Among 11 crystals that contain aluminium, I looked for one with a band gap of 4.191 eV, within 0.200 eV, calculating the band gap with G0W0@PBE in VASP 6.6.1 for one candidate at a time. All structures had first been relaxed with PBE, and the calculations were made on those.

Each candidate's mean atomic mass, known in advance, is given below:

| candidate | mean atomic mass (u) |
|---|---|
| Sc2AlInN4 (P-4m2) | 36.0 |
| LaYAlGaO6 (R3) | 42.1 |
| AlH3 (R-3c) | 7.5 |
| ScAlAs2 (P3m1) | 55.4 |
| GaAlN2 (Pmc2_1) | 31.2 |
| Sc2Al3BN6 (P3m1) | 22.1 |
| AlInO3 (P6_3/mmc) | 38.0 |
| AlGa2P3 (I-4m2) | 43.2 |
| Sc3AlO6 (R3) | 25.8 |
| ScAlBi2O6 (R3) | 58.6 |
| AlGaBAs3 (P3m1) | 55.4 |

For crystals that contain aluminium, earlier results indicate that the band gap is mostly smaller where the mean atomic mass is higher. The choice of candidates followed this. The first calculation, for AlInO3, gave 3.773 eV. This value is too low. A lower mean atomic mass was called for, so I chose Sc2AlInN4, at 36.0 u, which gave 2.524 eV. Contrary to the rule of thumb, Sc2AlInN4 moved the result away from the target. The mean atomic mass clearly does not decide the matter alone, and the search went on. To bring the value up, the next crystal needed a lower mean atomic mass. I took Sc2Al3BN6, with 22.1 u, and the result was 3.301 eV. As the value was too low, I moved to AlH3, whose mean atomic mass of 7.5 u is lower. It gave 4.199 eV. That result identifies the crystal I was looking for, and no further candidates were examined.